Searching crystals of space group Imm2 for a given longitudinal speed of sound

Among 13 crystals of space group Imm2, we look for one with a longitudinal speed of sound of 5.549 km/s, within 0.200 km/s, calculating each candidate separately with MACE-MPA-0 in MACE. Each candidate is listed here with its mean atomic mass, which needs no new calculation.

\begin{tabular}{lr}
\hline
candidate & mean atomic mass (u) \\
\hline
Zn2Hg2PbS5 & 89.9 \\
AlGaBP3 & 33.4 \\
TiNbMo2 & 83.2 \\
Ti2AlAs & 49.4 \\
Si4SnC5 & 29.1 \\
MnCrS2 & 42.8 \\
Si2N2O & 20.0 \\
BaTiSnPbO6 & 60.7 \\
Mg2Zn2CdSe5 & 68.7 \\
HfTiCrN3 & 53.4 \\
Al2In3P5 & 55.3 \\
AlCuAg & 66.1 \\
TiV2W3N6 & 65.4 \\
\hline
\end{tabular}

Within crystals of space group Imm2, those with a higher mean atomic mass have mostly shown a lower longitudinal speed of sound in earlier results, and this guides the search.

The search begins with Si4SnC5. Its longitudinal speed of sound is 9.467 km/s.

Since the value is too high, we turn to TiV2W3N6, with a higher mean atomic mass of 65.4 u. The result is 7.038 km/s.

A linear estimate from the last two results places the target near a mean atomic mass of 87.7 u. The closest remaining candidate is Zn2Hg2PbS5 (89.9 u), which yields 3.184 km/s.

Next comes Mg2Zn2CdSe5, whose mean atomic mass of 68.7 u is closest to the linear estimate of 74.9 u. Its result is 4.110 km/s.

The result lies below the target. The next candidate therefore has a lower mean atomic mass: AlCuAg, at 66.1 u, which gives 4.151 km/s.

The search ends here without a match. From the results so far and the rule that guided the search, the wanted crystal should have a mean atomic mass between 65.4 u and 66.1 u, but none of the untried candidates falls in that range. The closest result came from AlCuAg, at 4.151 km/s.